We search 14 crystals that contain bismuth for a formation energy of -1.354 eV/atom, allowing 0.080 eV/atom either way. One candidate at a time, the formation energy is calculated with MACE-MPA-0 in MACE.

For each candidate, the mean nearest-neighbour distance is already known from earlier calculations. The values are collected in the following table.

```json
[
  {"candidate": "AlBiO3 (R-3c)", "mean nearest-neighbour distance (Å)": 2.029},
  {"candidate": "ScBi3S2O4 (Amm2)", "mean nearest-neighbour distance (Å)": 2.367},
  {"candidate": "Al2BiAs (P3m1)", "mean nearest-neighbour distance (Å)": 2.565},
  {"candidate": "CsRbTl2Bi4O8 (C2)", "mean nearest-neighbour distance (Å)": 2.287},
  {"candidate": "Al2In2BiSbP2 (Pm)", "mean nearest-neighbour distance (Å)": 2.580},
  {"candidate": "ScBiSeO2 (Cmcm)", "mean nearest-neighbour distance (Å)": 2.351},
  {"candidate": "PdBi2 (Pnnm)", "mean nearest-neighbour distance (Å)": 2.779},
  {"candidate": "In3Pd8Bi (P-6m2)", "mean nearest-neighbour distance (Å)": 2.727},
  {"candidate": "DyBi (rock salt)", "mean nearest-neighbour distance (Å)": 3.167},
  {"candidate": "ScInBi2O6 (R-3)", "mean nearest-neighbour distance (Å)": 2.195},
  {"candidate": "NaBi (P4/mmm)", "mean nearest-neighbour distance (Å)": 3.443},
  {"candidate": "Al4BiAs3O12 (R3m)", "mean nearest-neighbour distance (Å)": 1.853},
  {"candidate": "MgBi2O6 (Pmn2_1)", "mean nearest-neighbour distance (Å)": 2.118},
  {"candidate": "Ga6BiSbAs4 (P-4m2)", "mean nearest-neighbour distance (Å)": 2.542}
]
```

Among crystals that contain bismuth, a larger mean nearest-neighbour distance usually goes with a higher formation energy, according to earlier results. This helps us decide which candidate to try next.

1. Our first calculation is for Al2BiAs, with a result of -0.127 eV/atom.
2. The value lies above the target, so we turn to Al4BiAs3O12, whose mean nearest-neighbour distance of 1.853 Å is smaller. It comes out at -2.159 eV/atom.
3. A straight line through the last two results puts the target at a mean nearest-neighbour distance of about 2.135 Å. Of the candidates left, MgBi2O6 comes nearest (2.118 Å), and it gives -1.313 eV/atom.

This is the crystal we were looking for.